Calculations with SevenNet-l3i5 in SevenNet were used to find the strain along [111] under uniaxial stress at which TiN (rock salt) has a uniaxial stress of 6.896 GPa, within 0.700 GPa. No runs can be made at settings other than -2, -1, +1 and +2 %.

First, a run at -1 % was made, giving -3.254 GPa. So far the value is too low. The next setting, +2 %, was picked on the side indicated by the fact that more stretching needs more tensile stress, and it gave 6.763 GPa. With this result the target of 6.896 GPa is reached within the tolerance, and the search was ended after two runs.